The objective is a lattice parameter c of 4.49 Å for MgZnO2 (P-4m2), to within 0.01 Å, by adjusting the pressure. Each run is a SevenNet-0+D3(BJ) calculation in SevenNet. Calculations are available only at the following settings: 0, 4, 8 and 12 GPa.

The search begins at 0 GPa, which gives 4.55 Å.

At this stage the result is too high. It is known that pressure usually shortens the lattice parameters. The search therefore moves to 4 GPa, where the value is 4.49 Å. The search ends at 4 GPa, where the value is 4.49 Å, within the tolerance of the target.